We now use CP2K 2026.2 and optB88-vdW to find out at what biaxial strain in the (0001) plane the mean nearest-neighbour distance of TiMoGe2 (P-6m2) comes to 2.661 Å, allowing a tolerance of 0.001 Å. You cannot pick any setting you like, though. A run can be carried out at 0, +0.8, +1.6 and +2.4 % only.

Our first calculation is at 0 %. The result is 2.667 Å.

Our first run sat at one end of the range of settings, and the value it gave was too high. The only way forward is towards the other end, so we try +0.8 % next and obtain 2.663 Å.

We are getting closer, but not yet there. Going further, to +1.6 %, gives 2.658 Å.

No setting meets the tolerance. The target of 2.661 Å falls between the results for +0.8 % and +1.6 %, which are next to each other in the list of settings. Of these, +0.8 % comes closest, giving 2.663 Å. Drawing a straight line between the two results suggests the target would be reached at roughly +1.12 %.